## Locating the biaxial strain in the (001) plane that gives CdGeP2 (I-42d) a chosen band gap

Target: a band gap of 2.39 eV for CdGeP2 (I-42d), within 0.01 eV. The setting varied is biaxial strain in the (001) plane, and each run uses PBE0 in the unnamed code. No settings other than -1, -0.5, 0, +0.5 and +1 % are available for calculation.

First run: 2.29 eV at +0.5 %. This is too low, and one run does not show which way to move, so a second run is made at +1 %. It gives 2.25 eV. Since the step went the wrong way, 0 % is tried next. It gives 2.34 eV. A straight line through the last two runs reaches the target at about -0.56 %. The nearest available setting is -0.5 %, which gives 2.39 eV. That is close enough to 2.39 eV, and the search finishes here.